I search for the biaxial strain in the (10-10) plane that brings the density of Sc3Al3Ga5BN12 (P31m) to 4.602 g/cm³ ± 0.008 g/cm³, calculating with r2SCAN in the unnamed plane-wave code. The settings I can compute are limited to -3, -2, -1 and 0 %.

Starting at -3 %, I get 4.703 g/cm³.

So far the result is too high. Because stretching a crystal usually lowers its density, the next run used -1 %. It gives 4.597 g/cm³.

It matches the target of 4.602 g/cm³ within the tolerance. Search complete.